For Zn6SeS5 (P3m1), I'm looking for the biaxial strain in the (0001) plane that gives a minimum direct gap of 1.523 eV ± 0.007 eV, using PBEsol in Quantum ESPRESSO 7.5. The runs are limited to the following settings: -3, -2, -1 and 0 %.

Starting point 0 %, result 1.556 eV. First run: an extreme setting, and the value is too high. There is nothing further out in that direction, so the search moves the other way. -1 % gives 1.539 eV. A linear estimate gives about -1.9 %. The closest available setting is -2 %, with 1.504 eV. Neither -2 % nor -1 % gets within the tolerance, although the target of 1.523 eV lies between their results and the two settings are neighbours. Closest result: 1.539 eV, from -1 %. By linear interpolation the target corresponds to about -1.5 %.